Calculations with PET-OMAD-S in UPET 0.3.1 are used to find the thickness of a film with (11-20) faces at which AlInSbN (P3m1) has a mean nearest-neighbour distance of 2.108 Å, within 0.002 Å. Calculations can be performed at 3.9, 5.8, 7.7 and 9.7 Å only.

At 9.7 Å, the first run yields 2.113 Å. With the first run at an end of the range and its value too high, only one direction is left to explore. The workflow continues with 7.7 Å: 2.108 Å. The target of 2.108 Å is met within the tolerance after two runs.